# The strain along [0001] under uniaxial stress at which Hf3V2N5 (R-3m) reaches a chosen mean nearest-neighbour distance

The task was to determine the strain along [0001] under uniaxial stress that brings the mean nearest-neighbour distance of Hf3V2N5 (R-3m) to 2.171 Å within 0.001 Å. I used MACE-MPA-0 in MACE for this. Runs are possible only at the following settings: 0, +1, +2 and +3 %.

The starting point was +2 %, where the result was 2.177 Å. It is known that stretching a crystal usually moves its atoms apart. As the value was too high, the next run used +1 %, and the result was 2.174 Å. A linear estimate based on the last two runs gives about 0.0 %, so I took the nearest available setting, 0 %. It gave 2.170 Å. As this is within the tolerance, no further runs were needed. The search took three runs in total.